Using VASP with PBE+U, runs at several values of the biaxial strain in the (100) plane are made until the minimum direct gap of ZnGeN2 (Pna2_1) is within 0.007 eV of 2.092 eV. The structures used here come from an earlier relaxation with PBE. Runs are available only at the following settings: -1.5, -1, -0.5 and 0 %.

A first run at 0 % yields 1.945 eV. A first run at the edge of the range gave too low a value. There is nothing further out to try, so the search moves inward to -1 %, which yields 2.065 eV.

That moved in the right direction, though not far enough. The next run, at -1.5 %, gives 2.093 eV. This is close enough to 2.092 eV, so no further runs are needed.